To find the strain along [001] under uniaxial stress that brings the density of ZrO2 (P2_1/c) to 5.79 g/cm³ (within 0.01 g/cm³), a series of PBEsol calculations was run in VASP. Only the following settings can be checked: -1, 0, +1 and +2 %.

The first run, at 0 %, gives 5.86 g/cm³.

At this stage the value is too high. Given that stretching a crystal usually lowers its density, +2 % is the setting to try. It returns 5.80 g/cm³. The result meets the target (5.79 g/cm³) within tolerance. Search complete.